Among 11 crystals that contain tin, we look for a maximum zone-centre phonon frequency without LO shift of 1004 cm⁻¹ within 8 cm⁻¹, computing each candidate with rigid-ion Morse in LAMMPS 22 Jul 2025. The following table gives the known mean atomic mass of each candidate:

```
candidate            mean atomic mass (u)
Ba3SrSn2O8 (Amm2)                      62
Si2GeSnO8 (Immm)                       31
Ge2SnO6 (C222)                         40
ZrMn2SnO6 (R3)                         42
Mg4SiSnO8 (F-43m)                      27
SnSiO4 (Ima2)                          35
ZnAl2SnO6 (P-6m2)                      33
Mg2SiSnO6 (R3)                         29
Mg2GeSnO6 (C2/m)                       34
MnZnSn2O6 (R3)                         45
Ba4ZrSn3O12 (Im-3m)                    59
```

Among crystals that contain tin, a higher mean atomic mass has mostly gone together with a lower maximum zone-centre phonon frequency without LO shift in earlier results, and the search makes use of this.

The first candidate is Ba4ZrSn3O12, and its maximum zone-centre phonon frequency without LO shift comes out as 817 cm⁻¹.

This is too low, so we take a crystal with a lower mean atomic mass next: SnSiO4, whose mean atomic mass is 35 u. It gives 999 cm⁻¹.

That is within the tolerance, so the search has found its crystal.